This section records a search among 9 point defects in crystals that contain indium for one with a maximum gap near the Fermi level of 0.5 eV, with a tolerance of 0.1 eV. Candidates are calculated one after another with PBE using VASP. Previous calculations give the change in volume per atom for each of the candidates. These values are set out in the table that follows.

| candidate | crystal structure | defect | change in volume (%) |
|---|---|---|---|
| Al2InAsP2 | Cm | 12.5% Se | 1.628 |
| InBr | Cmcm | Cd-doped, cell of 24 atoms | -3.186 |
| Al5InN6 | P31m | Sn-doped, cell of 36 atoms | 3.092 |
| Ga5InN6 | Cm | C-doped, cell of 36 atoms | 0.534 |
| Al2GaInP4 | Pm | 6.25% Ge | 0.846 |
| Sc5InN6 | P2/m | O-doped, cell of 24 atoms | -0.279 |
| InP | zinc blende | Hg-doped, cell of 32 atoms | -0.185 |
| ScInN2 | R-3m | 25% Ti, +1.6% biaxial strain in the (0001) plane | -1.703 |
| InBO3 | R-3c | 25% Si | 7.013 |

The choice is guided by earlier results for point defects in crystals that contain indium: within that group, those with a larger change in volume per atom mostly show a larger maximum gap near the Fermi level. The first calculation, for Sn-doped Al5InN6, yields 2.4 eV. The value is too high. A crystal with a smaller change in volume per atom is taken next, Cd-doped InBr (-3.186 %), and gives 0.5 eV. The crystal sought has therefore been found, after two runs.